## The strain along [010] under uniaxial stress required for a given transverse strain of TiSi2 (Fddd)

The aim is to establish the strain along [010] under uniaxial stress for which the transverse strain of TiSi2 (Fddd) lies within 0.01 % of -0.10 %. To this end, runs at several settings were made with PBEsol in the unnamed code. Calculations can be performed only at the following settings: -1.5, -0.75, +0.75 and +1.5 %.

The first run, at -1.5 %, gives 0.10 %. The value obtained so far is too high. Since a crystal that is stretched in one direction usually shrinks across it, the next run is made at +0.75 %, which gives -0.05 %.

According to a straight line through the last two points, the target lies at about +1.50 %. Of the available settings, +1.5 % is nearest. It yields -0.10 %. This value lies within the tolerance, so no further runs are needed.

For reference, every run is collected below in the order of execution.

```
strain (%)  transverse strain (%)
-1.5                         0.10
0.75                        -0.05
1.5                         -0.10
```